## Finding the biaxial strain in the (0001) plane that gives Sb2Te3 (R-3m) a target mean nearest-neighbour distance

This workflow looks for the biaxial strain in the (0001) plane that brings the mean nearest-neighbour distance of Sb2Te3 (R-3m) to 3.036 Å, with a tolerance of 0.002 Å. The calculations use PET-OMat-S+D3(BJ) in UPET. The set of settings for which runs can be carried out is fixed to -1, 0, +1 and +2 %.

A first run is made at +2 %. It gives 3.050 Å. The current result is too high. Since stretching a crystal usually moves its atoms apart, the next setting is chosen on the side that corrects this, which is +1 %. It gives 3.041 Å. The last two results define a straight line that reaches the target at about +0.4 %. Since the closest setting available is 0 %, the next run uses it and gives 3.033 Å. At this point the search stops with no match. The results for 0 % and +1 % enclose the target of 3.036 Å, but both lie outside the tolerance, and no setting exists between them. The closest result belongs to 0 %, which gives 3.033 Å. A straight line through the two results meets the target at about +0.4 %.